Al2O3 (R-3c): finding the right biaxial strain in the (0001) plane for a target band gap

At which biaxial strain in the (0001) plane does the band gap of Al2O3 (R-3c) come to 6.31 eV, give or take 0.07 eV? We answer this with PBEsol runs in FLEUR. Before these calculations, all structures had been relaxed with PBE. The available settings are limited to -3, -1.5, 0, +1.5 and +3 %, and the answer must be sought among these.

At 0 % the first run comes out at 5.76 eV. That falls short, but one run isn't enough to pick a direction. At +1.5 % we get 5.32 eV. From a straight line through the two latest results, the target should be near -1.9 %. At -1.5 %, the closest option, the result is 6.04 eV. Going by a linear estimate, about -2.6 %. The nearest setting is -3 %, giving 6.26 eV. That is within the tolerance, so the search stops here after four runs.

All runs so far, in the order we ran them:

\begin{tabular}{lr}
\hline
strain (\%) & band gap (eV) \\
\hline
0 & 5.76 \\
1.5 & 5.32 \\
-1.5 & 6.04 \\
-3 & 6.26 \\
\hline
\end{tabular}